### Adjusting the pressure to set the density of Ga2AsP (P3m1)

The question here is at which pressure the density of Ga2AsP (P3m1) reaches 4.77 g/cm³, within 0.01 g/cm³. We answer it with r2SCAN calculations in GPAW. The choice is limited to 0, 1.5, 3 and 4.5 GPa. Runs at other settings are not possible.

Our starting point is 0 GPa, which gives 4.69 g/cm³. The result so far is too low, and pressure raises the density. On that basis the search continues with 3 GPa, which returns 4.86 g/cm³. From the last two runs, a linear estimate gives about 1.4 GPa. At 1.5 GPa, the nearest available setting, the result is 4.78 g/cm³. Since this is within the tolerance, we stop here.